Locating a crystal with a given effective hole mass among sheets that contain sulfur

Among 11 sheets that contain sulfur, we look for one with an effective hole mass of 0.263 mₑ, within 0.030 mₑ. Each candidate is calculated in turn, using PBE+D3(BJ) in VASP.

The minimum direct gap of each candidate is known from earlier calculations and is listed below.

```
candidate	form	minimum direct gap (eV)
Hf3SeS5	3 layers	1.5
W2Se3S	single layer	1.7
CdSnS2	single layer	0.9
Mo2SeS3	single layer	1.7
Zr3Se2S4	2 layers	0.8
WMo2Se2S4	2 layers	1.5
HfPtSe2S2	single layer	0.9
W4S3O5	single layer	1.8
Hf4Se5S3	2 layers	0.6
GeSn3Se7S	single layer	0.5
ZrHf3Se7S	single layer	0.5
```

Earlier results for sheets that contain sulfur show that those with a larger minimum direct gap mostly have a larger effective hole mass. This guides the choice of the next candidate.

1. Our first choice is W2Se3S. Its effective hole mass is 0.454 mₑ.
2. That is too high, so next we take a crystal with a smaller minimum direct gap: Hf3SeS5, whose minimum direct gap is 1.5 eV. It gives 0.253 mₑ.

Since the result lies within the tolerance, this is the crystal sought and no further candidates need checking.